Finding the share of C replaced by B at which NbV2C3 (P-3m1) reaches the wanted density of states near the Fermi level

You want to know what share of C replaced by B brings the density of states near the Fermi level of NbV2C3 (P-3m1) to 0.28 states/eV per atom, give or take 0.01 states/eV per atom. I find out with RPBE in the unnamed code. Keep in mind that the setup allows 0, 33.3, 66.7 and 100 % and nothing else.

Starting at 33.3 %, I get a value of 0.52 states/eV per atom. That is too high, and one run does not tell me which way to go, so I make a second run at 66.7 %. It gives 0.38 states/eV per atom. Drawing a straight line through the last two results, I expect the target near 91 %. I run the nearest available setting, 100 %, and get 0.28 states/eV per atom. That is within the tolerance, and the search stops here.

You can find every run from above in this table, kept in the order in which I made them.

| share replaced (%) | DOS within 0.4 eV of the Fermi level (states/eV per atom) |
|---|---|
| 33.3 | 0.52 |
| 66.7 | 0.38 |
| 100 | 0.28 |